We determine the thickness of a film with (110) faces at which the mean nearest-neighbour distance of SnSeS (Imma) reaches 2.5682 Å, within 0.0040 Å, using PET-MAD-S 1.6 calculations in UPET. Calculations are available only at 5.4, 8.1, 10.8 and 13.5 Å.

At 8.1 Å, the first calculation yields 2.5606 Å. With the value too low and only one point available, the direction is unclear. A second run at 5.4 Å gives 2.4879 Å. The change went the wrong way. Reversing to 10.8 Å gives 2.5697 Å. The result meets the target of 2.5682 Å within the tolerance, ending the search after three runs.

All runs are collected in the table below, in the order of execution.

```
thickness (Å)  mean nearest-neighbour distance (Å)
8.1                                         2.5606
5.4                                         2.4879
10.8                                        2.5697
```